**The shear modulus of crystals that contain tantalum and the choice of a suitable crystal**

Among 10 crystals that contain tantalum, one is sought whose shear modulus equals 98.4 GPa within 3.0 GPa. The candidates are calculated one after the other with PET-MAD-S 1.6 in UPET 0.3.1.

Earlier calculations provide the formation energy for every candidate, as shown below.

| candidate | formation energy (eV/atom) |
|---|---|
| TaCu5 (P6_322) | 0.1591 |
| HfTa2NbN4 (Cmmm) | -1.2627 |
| Ta2NbSi6 (C222) | -0.4861 |
| ZrTa2Mo3C6 (P2/m) | -0.3670 |
| ZrTaSi2Ge2 (C2) | -0.4095 |
| TaW (Imma) | -0.0842 |
| Zr2Ta4WC7 (Cm) | -0.7167 |
| ZrTaNbN3 (C2/m) | -1.3725 |
| TiTaMo4 (Cmmm) | -0.1783 |
| Ta2Nb2WC5 (R-3m) | -0.5302 |

Among crystals that contain tantalum, the shear modulus has in earlier results mostly fallen as the formation energy rises, and the search is guided accordingly.

Starting with ZrTa2Mo3C6, the calculated shear modulus is 92.2 GPa.

As the value falls short of the target, the next candidate should have a lower formation energy. This is ZrTaSi2Ge2, at -0.4095 eV/atom, which gives 96.3 GPa.

The result matches the target of 98.4 GPa within the tolerance, so this crystal is the one looked for, found after two runs.